At which strain along [11-20] under uniaxial stress does the minimum direct gap of WMoS4 (P-6m2) reach 1.676 eV, within 0.010 eV? Calculations with PBE+D3(BJ) in VASP answer this. The choice of setting is restricted to -2.4, -1.2, 0, +1.2 and +2.4 %.

The search begins at 0 %, giving 1.545 eV. This is too low, and one run does not show which way to go, so a second run follows at -1.2 %. It gives 1.605 eV.

The last two runs, joined by a straight line, reach the target at about -2.6 %. The run at -2.4 %, the nearest setting, yields 1.673 eV. The result is within the tolerance, so the search stops here, after three runs.